Screening crystals of 5 elements by mean nearest-neighbour distance

Among 13 crystals of 5 elements, one with a mean nearest-neighbour distance of 1.984 Å, within 0.030 Å, was sought. Candidates were calculated one after another with PBEsol in SIESTA.

The candidates and their known mean atomic masses are listed below.

\begin{tabular}{lrr}
\hline
candidate & structure & mean atomic mass (u) \\
\hline
Al2In4B2Sb7As & Amm2 & 91.4 \\
NaLiTaNbO6 & R3 & 40.0 \\
Ba2SrHfTi2O9 & Cmmm & 52.0 \\
LaTiTaNbO8 & P2 & 49.1 \\
ZrHf2Si2SnO12 & C2 & 45.3 \\
MgZnCdHgTe4 & Aem2 & 114.1 \\
AlGa3InAs4P & Cm & 68.2 \\
RbSrLaWO6 & F-43m & 59.2 \\
Ti2TaNbV4Si8 & Amm2 & 49.9 \\
YAl2Ga4InN8 & Cm & 40.5 \\
Rb2KTa3B2O12 & Amm2 & 48.3 \\
Mg2ZnHgSe2S2 & Amm2 & 67.1 \\
Ba2SrZr2SnO9 & Cmmm & 53.8 \\
\hline
\end{tabular}

The choice of candidates followed a trend seen in earlier results for crystals of 5 elements: where the mean atomic mass was higher, the mean nearest-neighbour distance was mostly larger as well.

For AlGa3InAs4P, the first candidate, the result was 2.454 Å. Too high. A lower mean atomic mass was sought, and NaLiTaNbO6, at 40.0 u, gave 1.979 Å. It matched 1.984 Å within the tolerance, which identified it as the crystal looked for. The search took two runs.